Which of the crystals that contain potassium has the wanted maximum zone-centre phonon frequency without LO shift

Among 16 crystals that contain potassium, one with a maximum zone-centre phonon frequency without LO shift of 646 cm⁻¹, within 30 cm⁻¹, is sought. Calculations with PBEsol in VASP are run one candidate at a time. The table below shows the bulk modulus for each candidate. The values come from earlier calculations.

| candidate | structure | bulk modulus (GPa) |
|---|---|---|
| KO2 | I4/mmm | 29 |
| K3AuO | Pm-3m | 21 |
| KCu3O2 | R-3m | 60 |
| KYF4 | R-3m | 55 |
| K2TaBiO6 | Fm-3m | 152 |
| CsKHCl | P4mm | 13 |
| RbKPtI6 | F-43m | 13 |
| KNa2AsO4 | I-42m | 44 |
| K2LaAlTe4 | C2/m | 29 |
| KICl2 | R-3m | 11 |
| K2AuSb | Cmcm | 19 |
| KLaHfO4 | P4/nmm | 96 |
| K2HF | P4/mmm | 23 |
| KLaSn2O6 | P4/mmm | 157 |
| KLiTe | P6_3/mmc | 20 |
| KHgAs | P6_3/mmc | 29 |

We choose candidates using a trend in earlier results for crystals that contain potassium. In these, the maximum zone-centre phonon frequency without LO shift is mostly higher when the bulk modulus is higher.

1. First, CsKHCl is calculated. The result is 535 cm⁻¹.
2. This is under the target. Next is KO2, with a higher bulk modulus of 29 GPa. The result is 1202 cm⁻¹.
3. This is too high, so the next candidate has a lower bulk modulus: KLiTe, with 20 GPa. It gives 340 cm⁻¹.
4. By a linear estimate, the target needs a bulk modulus of about 23 GPa. Among the remaining crystals, K2HF is closest at 23 GPa. Its result is 654 cm⁻¹.

This crystal is the one we looked for. The search ends here.